Using PBEsol in SIESTA, we calculate the formation energy of 13 crystals of four elements one by one until we find a formation energy of -2.66 eV/atom within 0.10 eV/atom. The table lists the mean atomic mass of the candidates, which is known in advance.

| candidate | structure | mean atomic mass (u) |
|---|---|---|
| LaY2ScO6 | P3m1 | 46 |
| Y6ScGaN8 | R-3m | 48 |
| Al3InB2N6 | Cm | 25 |
| Zr2SiGeO8 | I-4 | 34 |
| Ga2InHg3C3 | P-62m | 99 |
| Fe6Si3SnPb2 | P3m1 | 79 |
| BaNi2AsP | I4mm | 72 |
| Ba2YCu3O7 | Pmmm | 51 |
| Ba3Zr3In2N2 | P-4m2 | 94 |
| ZnCo3NiCu3 | P-6m2 | 61 |
| MnFeNiPd | P4mm | 69 |
| Ti2TaRuO8 | Immm | 42 |
| Si2Ge3PbN8 | C2 | 42 |

Previous results for crystals of four elements indicate that the formation energy is mostly higher when the mean atomic mass is higher. That helps us choose among the candidates.

1. We start with Zr2SiGeO8 and obtain -2.94 eV/atom.
2. With the value too low, the next choice is Ti2TaRuO8, which has a higher mean atomic mass of 42 u and gives -2.68 eV/atom.

That makes it the crystal we set out to find.